## Finding the biaxial strain in the (100) plane at which HfO2 (P4_2/nmc) reaches a wanted in-plane stress

This search targets an in-plane stress of 5.88 GPa (within 0.70 GPa) for HfO2 (P4_2/nmc), varying the biaxial strain in the (100) plane. All runs use revTPSS in VASP. Runs can be performed at -2.4, -1.2, +1.2 and +2.4 %, but not at any intermediate setting.

At +1.2 %, the first result is 3.45 GPa.

The result so far is too low. Since more stretching needs more tensile stress, we move to +2.4 %, which gives 6.26 GPa. That result meets the target of 5.88 GPa within the tolerance, and we stop after two runs.